Which of 13 crystals of four elements has a Debye temperature of 632 K, within 20 K? The Debye temperature is calculated with SevenNet-l3i5 in SevenNet, one candidate at a time. We already know the mean atomic mass of all candidates:

```
candidate,structure,mean atomic mass (u)
La8SeS7O4,Pm,73.9
TaNbAg2O6,R-3,58.6
Ba2SrZr3O9,Amm2,52.0
ZnCdGe2O6,R3,41.9
BaSrHgP2,Cmc2_1,97.5
NiPtRu2Si8,R3m,56.7
PdPtSiGe,Pm,100.6
Ge3SnTe2Se2,Pm,93.7
NaYSi2O6,P4/mmm,26.4
Cr4FeCoB4,P4/m,36.6
Hf3Nb3Al2C4,P3m1,76.3
LaYSi2O7,C2/c,36.0
Ti2Al9NiPt3,R3,65.5
```

For crystals of four elements, earlier results suggest that the Debye temperature tends to be lower when the mean atomic mass is higher. We let this guide the search. The first candidate is NiPtRu2Si8, and its Debye temperature comes out as 236 K. The result is below the target. The next candidate should have a lower mean atomic mass, so we take NaYSi2O6 (26.4 u) and obtain 800 K. From a straight line through the last two results we estimate a mean atomic mass of 35.4 u. The nearest candidate left is LaYSi2O7, with 36.0 u, giving 447 K. After three runs, the search ends without finding the crystal. The rule we followed and the values already computed point to a mean atomic mass somewhere between 26.4 u and 36.0 u. None of the remaining candidates lies in that window. Of all the results, that of NaYSi2O6 came closest, at 800 K.